At which pressure does the lattice parameter b of VPtTe4 (P2/m) reach 3.827 Å, within 0.006 Å? Calculations with PBEsol in GPAW 26.7.0 can answer this. Runs were possible at a fixed set of settings only. These were 0, 2, 4, 6 and 8 GPa.

We start at 8 GPa. The result is 3.703 Å. The current value is too low. Here the physics helps, since pressure usually shortens the lattice parameters. The next setting is therefore 6 GPa. It gives 3.731 Å. A linear estimate puts the target at roughly -0.9 GPa. We try 0 GPa, the nearest setting, and get 3.824 Å. That is within the tolerance, and the search ends.